## Finding the share of Pb replaced by Sn that gives Pb4SeS3 (Pm-3m) the wanted lattice parameter a

This search concerns Pb4SeS3 (Pm-3m). We want the share of Pb replaced by Sn at which its lattice parameter a is 5.985 Å, within 0.008 Å. All runs use PBE in GPAW. You can run the calculation at 0, 25, 50, 75 and 100 %, but at no other setting.

The first run is at 75 %. It gives 5.938 Å. This falls short of the target. One point is not enough to choose a direction. At 100 % we get 5.891 Å. From the last two runs, a straight line points to about 50 %. We use 50 %, the nearest available setting. The result is 5.983 Å. We are close enough to 5.985 Å now, so we stop. In total we made three runs.